A screen of crystals that contain tungsten by volume per atom

Among 16 crystals that contain tungsten, one was sought with a volume per atom of 13.5 Å³, within 0.2 Å³. The rSCAN calculations, run in GPAW 26.7.0, took one candidate at a time. The known mean atomic mass of the candidates is shown in the following table.

```
candidate    structure  mean atomic mass (u)
TiAlWMo           P4mm                    89
TiTaAlW           P4mm                   110
Al2WMo            C2/m                    83
IrWMoO9           P4mm                    51
AlW            WC type                   105
TaNbW2         Heusler                   160
VWGe4           Pmc2_1                    88
WN            wurtzite                    99
WP             WC type                   107
TaWMo2         Heusler                   139
TaW          CsCl type                   182
TaW2Mo         Heusler                   161
Cu2W            P6/mmm                   104
TaW3             Fm-3m                   183
WN         zinc blende                    99
TiNbW2O8          Pmmm                    53
```

For crystals that contain tungsten, earlier results suggested that a higher mean atomic mass usually meant a larger volume per atom, so the search followed that lead. Al2WMo was calculated first. Its volume per atom came to 15.1 Å³. The value was too high, pointing to a lower mean atomic mass. The next candidate, IrWMoO9 with 51 u, gave 13.4 Å³. With that result, the search had found its crystal after two runs.